Looking through crystals of space group Amm2 that contain silicon for the right density

This example shows how to search 12 crystals of space group Amm2 that contain silicon for a density of 11.06 g/cm³, to within 0.20 g/cm³, by calculating the density of one candidate at a time with SevenNet-l3i5 in SevenNet 0.13.0. Before we start, here is the mean atomic mass of each candidate, which is known in advance.

| candidate | mean atomic mass (u) |
|---|---|
| TiTaSi4 | 57 |
| HfTi4Nb5Si6 | 63 |
| Zr2HfSiN2 | 70 |
| TaWSi3Ge | 87 |
| Ni3Ir2RuSi3 | 83 |
| TiMoSi4 | 43 |
| WSiGe | 95 |
| TiVSi4 | 35 |
| TiNbSi4 | 42 |
| W2Si3Ge | 87 |
| HfTi4Ta5Si6 | 90 |
| HfTiSi4 | 56 |

A helpful pattern from earlier results on crystals of space group Amm2 that contain silicon is that a higher mean atomic mass usually comes with a higher density. We follow it when choosing.

The first candidate is TiNbSi4. Its density comes out as 4.72 g/cm³.

That is too low, so we pick a crystal with a higher mean atomic mass: WSiGe, whose mean atomic mass is 95 u. It gives 10.89 g/cm³.

That is close enough to the target of 11.06 g/cm³, so the search ends with this crystal.